A screen of crystals that contain tin for a chosen effective hole mass

We search 14 crystals that contain tin for one with an effective hole mass of 2.48 mₑ to within 0.02 mₑ, running r2SCAN+D3(BJ) calculations in VASP 6.6.1 one candidate at a time. Here is the minimum direct gap of each candidate, as found in earlier calculations.

| candidate | structure | minimum direct gap (eV) |
|---|---|---|
| SnSe2 | CdI2 type | 1.5 |
| Ti2Sn3Se5S5 | Cm | 0.8 |
| HfSn2S6 | P-3m1 | 2.0 |
| ZrPtSn2Se8 | P2/m | 0.6 |
| SrSnBr4 | P4/nmm | 3.2 |
| MgCd2SnO4 | Amm2 | 0.9 |
| ZrSn2Se3S3 | Cm | 1.0 |
| ZrSn3S8 | C2/m | 1.4 |
| Pt3SnS8 | C2/m | 1.5 |
| TiSn2SeS5 | P3m1 | 0.4 |
| MgZnSn2O4 | P4mm | 1.7 |
| SnSe2 | Ibam | 1.8 |
| K2Hg3Sn2S8 | C2 | 2.2 |
| FeSn2C6N6 | P-3 | 3.9 |

For crystals that contain tin, earlier results suggest a simple guide: a larger minimum direct gap usually comes with a larger effective hole mass.

First up is SnSe2 (CdI2 type). Its effective hole mass is 0.93 mₑ. Too low. We move to FeSn2C6N6, whose minimum direct gap is larger at 3.9 eV, and get 2.48 mₑ. That lies close enough to 2.48 mₑ, so this is the crystal the search was meant to find.